**Finding a crystal with a wanted volume per atom among crystals that contain calcium**

Sought: a crystal among 9 crystals that contain calcium with a volume per atom of 38.38 Å³, to within 0.20 Å³. Calculations use PBE in GPAW, one candidate after another.

The table gives the mean atomic mass, already known, for every candidate.

| candidate | structure | mean atomic mass (u) |
|---|---|---|
| Ca2ZnCdO4 | P-42m | 40.2 |
| RbKCa2F6 | Fm-3m | 31.9 |
| CaCuP | P6_3/mmc | 44.9 |
| CaCdF4 | Pmmn | 38.1 |
| Rb2SrCaBr6 | P2_1/c | 77.8 |
| CaZrAl2O6 | R32 | 28.1 |
| Ca2ZrTiO6 | Fm-3m | 31.5 |
| Ca2Si3C | R32 | 29.4 |
| CaO | rock salt | 28.0 |

Among crystals that contain calcium, a higher mean atomic mass mostly goes with a larger volume per atom, according to earlier results. The choice of candidate follows this. CaO comes first. Its volume per atom is 14.16 Å³. That lies below the target. Choosing a higher mean atomic mass leads to Rb2SrCaBr6, at 77.8 u, which gives 38.31 Å³. It is therefore the crystal that was sought, and no further candidates need checking.